Among 8 films with (110) faces that contain hydrogen, we search for one with an ionisation energy of 2.82 eV, within 0.10 eV. Candidates are calculated one at a time with PBE in Quantum ESPRESSO 7.5.

Earlier calculations give the band gap of each candidate, listed below.

```
candidate       crystal structure                             film  band gap (eV)
SrCa2H2F4(110)                  –           10 Å, H at the surface            4.5
GeSnH(110)                      –  9 Å, H-capped, H at the surface            0.6
AlHO2(110)                   Pnma                            4.1 Å            3.9
CsH(110)                CsCl type                           13.6 Å            2.1
CaHF(110)            half-Heusler                            5.8 Å            3.7
RbNaHI(110)                  P4mm                           12.3 Å            3.1
LaH3(110)                   Fm-3m                            9.8 Å            0.7
K2SiHF5(110)                    –           12 Å, H at the surface            4.7
```

In films with (110) faces that contain hydrogen, earlier results link a larger band gap mostly to a higher ionisation energy. This trend guides which candidate comes next.

The search begins with K2SiHF5(110), at 5.87 eV. Since the value exceeds the target, LaH3(110) follows, with a smaller band gap (0.7 eV) and a result of 2.47 eV. Too low, so we move to a larger band gap: CsH(110), with 2.1 eV, gives 2.85 eV. With the target of 2.82 eV met within tolerance, this crystal ends the search. In total, three runs were made.